### Target maximum atomic spin moment for Cr2CoSe4 (C2/m): scan of biaxial strain in the (001) plane

Calculations with vdW-DF-C09 in SIESTA determine the biaxial strain in the (001) plane that brings the maximum atomic spin moment of Cr2CoSe4 (C2/m) to 2.944 μB within 0.008 μB. Geometries come from a relaxation with PBEsol. Calculations can be run at -1.5, 0, +1.5 and +3 % and at no other settings.

The first run, at 0 %, gives 3.060 μB. The result is too high, but a single run does not give the direction. At +3 %: 3.095 μB. The step went the wrong way. Reversing to −1.5 % gives 2.942 μB. That matches 2.944 μB within tolerance, and the search stops here, after three runs.